The question is at which biaxial strain in the (11-20) plane the density of Sr3ZrTi2O9 (P-3m1) comes to 5.132 g/cm³, within 0.010 g/cm³. It was answered by calculations with PBEsol using VASP. No settings other than -1.5, -0.75, 0, +0.75 and +1.5 % can be used in the calculations.

Initially, a value of 5.237 g/cm³ was obtained at 0 %. Because stretching a crystal usually lowers its density, a value that is too high indicates on which side the next setting should lie. Accordingly, +1.5 % was tried, with a result of 5.137 g/cm³. This lies within the tolerance, and the search was ended after two runs.